Among 8 point defects in crystals that contain aluminium, a crystal with a maximum gap near the Fermi level of 0.7 eV, within 0.1 eV, is sought. The candidates are calculated individually with r2SCAN in VASP 6.6.1. Values of the distance to the site's neighbours, known from earlier calculations, are listed for all candidates below.

```
candidate	crystal structure	defect	mean distance to neighbours (Å)
AlIn2SbP2	Imm2	Ge-doped, cell of 30 atoms	2.548
LaAlO3	Cmcm	Ge-doped, cell of 30 atoms	1.883
AlGa2As3	P6_3mc	Zn-doped, cell of 36 atoms	2.447
Sc4AlN5	I4/m	Sn-doped, cell of 30 atoms	2.220
AlInAs2	P-4m2	Ge-doped, cell of 32 atoms	2.557
Cr4AlCuSe8	F-43m	12.5% I	2.743
AlInB2P4	Amm2	Si-doped, cell of 32 atoms	2.272
ScAl2GaN4	Pm	25% O, +1.6% biaxial strain in the (001) plane	1.999
```

For point defects in crystals that contain aluminium, previous results indicate that the maximum gap near the Fermi level is mostly smaller where the distance to the site's neighbours is larger. The choice of candidates is guided accordingly.

The search starts with Ge-doped LaAlO3, and the result is 2.4 eV. Being too high, the last result points to a larger distance to the site's neighbours. Cr4AlCuSe8 with 12.5% I, with 2.743 Å, is calculated next and gives 0.5 eV. On a linear estimate from the last two results, a distance to the site's neighbours of roughly 2.652 Å is required. The nearest remaining candidate is Ge-doped AlInAs2, at 2.557 Å, which yields 0.7 eV. Since the value is sufficiently close to the target of 0.7 eV, this is the crystal that was being looked for. The search required three runs.